Among 10 crystals of space group R3m that contain arsenic, I looked for one with a bulk modulus of 51.0 GPa, within 2.0 GPa, calculating one at a time with PET-MAD-S 1.6 in UPET.

The table below collects the volume per atom of the candidates from earlier calculations.

| candidate | volume per atom (Å³) |
|---|---|
| GaInSbAs | 28.81 |
| Al2In2BAs5 | 23.16 |
| K3Li3AsP | 27.39 |
| GaBSbAs | 20.35 |
| Al4InAs3P2 | 22.96 |
| Al5Sb3As2 | 26.83 |
| Al2Ga2SbAs3 | 24.32 |
| Li2AlCuAs2 | 17.62 |
| In5AsN4 | 17.61 |
| Al3Ga2AsP4 | 20.89 |

The guide here was a trend from earlier results for crystals of space group R3m that contain arsenic, in which a larger volume per atom mostly comes with a lower bulk modulus.

First up was Al2In2BAs5, with a result of 67.0 GPa. Since the result was too high, I moved to a crystal with a larger volume per atom, Al5Sb3As2 (26.83 Å³), and got 56.2 GPa. Going by a straight line through the last two results, a volume per atom of about 28.60 Å³ should hit the target. That made GaInSbAs, with 28.81 Å³, the next choice, and it gave 51.5 GPa. That puts it within the tolerance, so I stopped the search with this crystal.